### Finding a chosen electron affinity among films that contain oxygen

Which of these 12 films that contain oxygen has an electron affinity of 3.8 eV, within 0.1 eV? The electron affinity is calculated with PBEsol in GPAW, one candidate at a time.

Here are the candidates together with their band gap, as found in earlier calculations.

```json
[
  {"candidate": "CsSbO2(001)", "crystal structure": "C2/c", "film": "7.1 Å", "band gap (eV)": 2.5},
  {"candidate": "KClO4(001)", "crystal structure": "Pnma", "film": "7.3 Å", "band gap (eV)": 5.7},
  {"candidate": "ScInO3(11-20)", "crystal structure": "R3m", "film": "6.8 Å", "band gap (eV)": 2.4},
  {"candidate": "HfSO(001)", "crystal structure": "P2_13", "film": "5.6 Å", "band gap (eV)": 2.6},
  {"candidate": "TaAlO4(001)", "crystal structure": "P2/c", "film": "7.3 Å", "band gap (eV)": 3.0},
  {"candidate": "ZrO2(010)", "crystal structure": "Pnma", "film": "8.0 Å", "band gap (eV)": 4.6},
  {"candidate": "CaMgO4(001)", "crystal structure": "P2_1/c", "film": "7.7 Å", "band gap (eV)": 3.0},
  {"candidate": "PtGeO3(010)", "crystal structure": "Cc", "film": "17.6 Å", "band gap (eV)": 0.4},
  {"candidate": "RbAuO(110)", "crystal structure": "I4/mmm", "film": "20.9 Å", "band gap (eV)": 1.4},
  {"candidate": "Hf3V2O10(001)", "crystal structure": "–", "film": "8 Å, V at the surface", "band gap (eV)": 0.7},
  {"candidate": "CaTiO3(001)", "crystal structure": "Pnma", "film": "10.7 Å", "band gap (eV)": 2.8},
  {"candidate": "TiO2(100)", "crystal structure": "rutile", "film": "6.9 Å", "band gap (eV)": 2.2}
]
```

Among films that contain oxygen, a larger band gap has mostly gone with a smaller electron affinity in earlier results. That is a useful guide for picking the next candidate. The first candidate is HfSO(001), and its electron affinity comes out as 3.2 eV. The value falls short, so the search turns to TiO2(100), whose band gap is smaller at 2.2 eV. Its result is 5.7 eV. A straight line through the last two results puts the target at a band gap of about 2.5 eV. Of the candidates left, CsSbO2(001) comes nearest, at 2.5 eV, and gives 1.9 eV. That is below the target. Next comes ScInO3(11-20), with a smaller band gap of 2.4 eV, and it gives 3.8 eV. The result falls within the tolerance, so this crystal is the answer and no more candidates need checking.